Calculations with WC in GPAW are used to identify which of 9 crystals of space group Pmn2_1 has a minimum direct gap of 0.97 eV, to within 0.06 eV. They are done one candidate at a time. The crystal structures had been relaxed with PBEsol before these calculations. The candidates and their known mean atomic mass are as follows.

| candidate | mean atomic mass (u) |
|---|---|
| GePbO4 | 57 |
| ZrGeO4 | 38 |
| Ga3As2P | 65 |
| ZnCu2SiS4 | 44 |
| TiGeO4 | 31 |
| InAlSb2 | 96 |
| SiGeO4 | 27 |
| ZnCu2GeS4 | 49 |
| InAlN2 | 42 |

Since earlier results for crystals of space group Pmn2_1 show that a higher mean atomic mass mostly comes with a smaller minimum direct gap, the candidates are chosen with this in mind. Starting with ZnCu2SiS4, the minimum direct gap is found to be 1.35 eV. Since the value lies above the target, GePbO4 follows, with its higher mean atomic mass of 57 u. It yields 0.32 eV. A straight line through the last two results puts the target at a mean atomic mass of about 49 u. Of the remaining candidates, ZnCu2GeS4 comes nearest (49 u), and it gives 0.52 eV. In total, three runs were carried out. Their results, like the rule used to choose candidates, indicate that the wanted crystal should have a mean atomic mass between 44 u and 49 u. Since no untried candidate lies within these bounds, the search stops at this point. The nearest value obtained was 1.35 eV, for ZnCu2SiS4.